Using MACE-MPA-0 in MACE, we calculate the density of 16 crystals of space group R3m that contain nitrogen one by one until we find a value within 0.2 g/cm³ of 7.1 g/cm³.

The mean atomic mass is already known for every candidate and is listed below.

| candidate | mean atomic mass (u) |
|---|---|
| AlFe3N4 | 31 |
| CaPCN | 24 |
| TiCrSiN | 35 |
| HfTi6C2N5 | 40 |
| In4Sb2PN | 93 |
| Ga4As3N | 65 |
| LiYNCl | 36 |
| BaHfN2 | 86 |
| HfSi2N4 | 42 |
| Ga2In2Sb3N | 94 |
| LuSc3AlN5 | 41 |
| ZrTiCN | 41 |
| Al5AsP3N | 32 |
| B4As3N | 35 |
| BSbN2 | 40 |
| HfTaCN | 96 |

Earlier results for crystals of space group R3m that contain nitrogen show that those with a higher mean atomic mass mostly have a higher density. We use this to guide the choice of the next candidate.

First up is HfTaCN, with a calculated density of 14.0 g/cm³. To bring the value down toward the target, we try a lower mean atomic mass. AlFe3N4, at 31 u, gives 5.2 g/cm³. According to a straight line through the two most recent results, the target corresponds to a mean atomic mass of about 45 u. The candidate closest to this value is HfSi2N4, with 42 u, and it produces 6.6 g/cm³. That is below the target, so the next candidate should have a higher mean atomic mass: Ga4As3N, whose mean atomic mass is 65 u. It gives 5.2 g/cm³. The rule of thumb failed for Ga4As3N, whose result moved away from the target. Mean atomic mass is only part of the picture, and the search goes on. To bring the value up toward the target, we try a higher mean atomic mass. BaHfN2, at 86 u, gives 7.1 g/cm³. That meets the requirement, and this crystal is the one the search was after. The search took five runs.